At which strain along [100] under uniaxial stress does the mean nearest-neighbour distance of Si2GeC (Cm) reach 2.0078 Å, within 0.0008 Å? We answer this with calculations using LDA in CP2K. Runs are available at -2.4, -1.2, 0, +1.2 and +2.4 % and at no other settings.

We start at 0 % and get 2.0001 Å. The value so far is too low. We know that stretching a crystal usually moves its atoms apart, so the next setting to try is +1.2 %. It gives 2.0048 Å. Drawing a straight line through the last two results, we expect the target near +2.0 %. We run at +2.4 %, the closest setting we can use, and get 2.0073 Å. That result is close enough to 2.0078 Å, and we can stop.